For PbTiO3 (P4mm), we want a strain normal to the plane of -0.7 % (within 0.1 %) and ask which biaxial strain in the (110) plane gives it. Calculations with PET-MAD-S 1.6 in UPET 0.3.1 were used to find out. The calculations could be done at -1.6, -0.8, +0.8 and +1.6 % only.

We started at +0.8 % and got -0.4 %. Since a crystal that is stretched in a plane usually gets thinner across it and our value was too high, it made sense to try +1.6 % next. That run gave -0.7 %. That is within the tolerance, so the search stops here.